The question here is which of 10 crystals of space group Cm has a band gap of 1.9 eV, within 0.2 eV. The band gap is calculated with GLLB-SC in GPAW, one candidate at a time. I should mention that the geometries were relaxed with HSE06 before these calculations were done. Here are the candidates with their mean atomic masses, which are known in advance:

| candidate | mean atomic mass (u) |
|---|---|
| Ge2Bi2Se5 | 106.5 |
| Mg2ZnCdTe4 | 92.1 |
| Ge2Bi2Te5 | 133.5 |
| Si2GeC | 35.2 |
| Mg4Te3S | 64.0 |
| Ga2B3N5 | 24.2 |
| Si2GeSn3N8 | 42.6 |
| Zr3SnO8 | 43.4 |
| TaNbO5 | 50.6 |
| Ge2Bi2S5 | 80.4 |

Among crystals of space group Cm, a higher mean atomic mass has mostly gone with a smaller band gap in earlier results. That helped decide which candidate to try.

1. Starting with Ge2Bi2Te5, the result was 0.6 eV.
2. The value is too low, so the next choice was Mg2ZnCdTe4, whose mean atomic mass is lower at 92.1 u. It came out at 2.5 eV.
3. From the two latest results, a straight line suggests a mean atomic mass of roughly 105.2 u. Among the remaining candidates, Ge2Bi2Se5 is closest with 106.5 u. Its result was 0.9 eV.

The short version is that the search found nothing. Its guiding rule and the values we have so far point to a mean atomic mass between 92.1 u and 106.5 u for the crystal we are after. Among the candidates still untried, none has a value in that interval. Of everything we computed, Mg2ZnCdTe4 was nearest, at 2.5 eV.